Here is how I searched 12 crystals that contain phosphorus for an elastic constant C12 of 83.06 GPa, to within 3.00 GPa. Each candidate was calculated separately with MACE-MPA-0 in MACE.

From earlier calculations, the volume per atom of each candidate is already known:

```
candidate,volume per atom (Å³)
MgCu4P2 (P4_2/mnm),13.824
Al4As3PO16 (I-4),17.220
Pb2SbPO6 (Fm-3m),13.110
VCoP2 (P6_3/mmc),12.323
Mg3AsP (P-3m1),20.791
InP (zinc blende),26.720
In2AsP (F-43m),28.097
Al3GaIn4P8 (P3m1),23.581
CdSnAsP (R3m),27.937
In2CdGeP4 (I-42m),24.887
Mn3Co3AsP2 (P-62m),11.951
AlIn4As3P2 (R3m),27.037
```

Among crystals that contain phosphorus, a larger volume per atom has mostly gone with a lower elastic constant C12 in earlier results. I let that steer which candidate to try.

I started with VCoP2, whose elastic constant C12 came out at 159.07 GPa. The result exceeded the target, and a candidate with a larger volume per atom was chosen, In2CdGeP4 at 24.887 Å³. This gave 57.16 GPa. From a linear estimate based on the last two results, the target should be near a volume per atom of 21.694 Å³. The closest remaining candidate is Mg3AsP, at 20.791 Å³, which gave 60.01 GPa. That was too low. I tried Al4As3PO16 next, with a volume per atom of 17.220 Å³, which is smaller, and found 4.30 GPa. With Al4As3PO16 I ended up further from the target, which the rule of thumb didn't predict. Other factors besides volume per atom must matter. I kept going. As the last result was too low, the search moved to a smaller volume per atom and took Pb2SbPO6 (13.110 Å³), giving 114.65 GPa. The last two points, on a straight line, suggest a volume per atom of about 14.287 Å³. Among those left, MgCu4P2 is nearest with 13.824 Å³. It came out at 81.08 GPa. So this one fits, and I did not need to look further.